The density across crystals of space group R-3 that contain fluorine and the search for a chosen value

Calculations with PBEsol in the unnamed code are used to search 14 crystals of space group R-3 that contain fluorine for one whose density comes to 4.481 g/cm³, allowing a deviation of 0.100 g/cm³, with one candidate calculated at a time.

Each candidate's mean atomic mass is available beforehand and is given in the following table.

```
candidate	mean atomic mass (u)
LiAuF6	40
TiMnF6	27
MnFeF6	28
ZnSnF6	37
RbPF6	29
RbBiF6	51
MnCoF6	28
MgTiF6	23
RbAsF6	34
CdWF6	51
CdPtF6	53
PdSnF6	42
ScInF6	34
NiAuF6	46
```

Previous results for crystals of space group R-3 that contain fluorine suggest a common trend: where the mean atomic mass is higher, the density is mostly higher as well, and the search draws on this.

The search begins with ScInF6, whose density comes out as 3.511 g/cm³. Since this is too low, a crystal with a higher mean atomic mass is taken next: PdSnF6, with a mean atomic mass of 42 u, which gives 4.415 g/cm³. It follows that this is the crystal being looked for, found after two runs.